The goal is a maximum atomic spin moment of 1.278 μB for ZrTi2VN4 (P2/m), with a tolerance of 0.010 μB, and the setting we vary is the biaxial strain in the (010) plane. Each run is a PBE calculation in CP2K. The structures weren't relaxed again. They had been relaxed with PBEsol before. Runs exist for -2, -1, 0, +1 and +2 %. Those are the only settings we can pick from.

The first run, at 0 %, gives 1.331 μB. We're above the target, and from one run we can't see which way to go. The next run, at -2 %, gives 1.235 μB.

A straight line through the last two results hits the target at roughly -1.1 %. The nearest setting to that is -1 %, which gives 1.276 μB. So the answer is -1 %, where the result is 1.276 μB. It took three runs to get there.